This section searches 15 crystals of space group P3m1 for a transverse speed of sound of 2.2 km/s, with a tolerance of 0.1 km/s. The calculations use SevenNet-l3i5 in SevenNet 0.13.0 and proceed candidate by candidate. The mean atomic mass of every candidate is already known. The table lists it.

| candidate | mean atomic mass (u) |
|---|---|
| MgZn3Se4 | 67.0 |
| Si5SnPbC5 | 43.9 |
| SiGe2Sn3 | 88.2 |
| HfTiCrN3 | 53.4 |
| ZrHfCO | 74.4 |
| Si5GeSnC5 | 32.7 |
| CoNiSbAs | 78.6 |
| YScInN3 | 48.5 |
| InCoAu2 | 141.9 |
| GeSnPb2 | 151.4 |
| Si2Ge3Sn | 65.5 |
| Ti3Ta3Al2C4 | 65.7 |
| Si3Pb4C | 115.6 |
| CdSiN2 | 42.1 |
| Si11Sn | 35.6 |

Among crystals of space group P3m1, a higher mean atomic mass has in earlier results mostly gone together with a lower transverse speed of sound. The search draws on this tendency.

1. For Si5SnPbC5, the first candidate, the calculation yields 3.2 km/s.
2. Too high a result points to a crystal with a higher mean atomic mass. The choice is CoNiSbAs, with 78.6 u. It yields 2.0 km/s.
3. Through the two latest results we draw a straight line, which meets the target near a mean atomic mass of 72.8 u. We take ZrHfCO, with 74.4 u, and obtain 2.6 km/s.

After three runs, the search has not found the wanted crystal. The results and the guiding rule place its mean atomic mass between 74.4 u and 78.6 u, with 2.2 km/s as the aim. No untried candidate falls in this interval. The nearest value came from CoNiSbAs, with 2.0 km/s.